Here the strain along [100] under uniaxial stress serves as the setting to be tuned. The goal is a uniaxial stress of -0.50 GPa for LiCoF4 (P2_1/c), within 0.10 GPa, as calculated with MACE-MPA-0 in MACE 0.3.16. The available runs cover the settings -2, -1, +1 and +2 %. No other setting can be run.

The initial setting is +1 %. It gives 0.50 GPa. The value obtained so far was too high. It is known that more stretching needs more tensile stress. The next run therefore used -1 %, on the side this points to. It gave -0.55 GPa. This result lies within the tolerance, so the search ends here.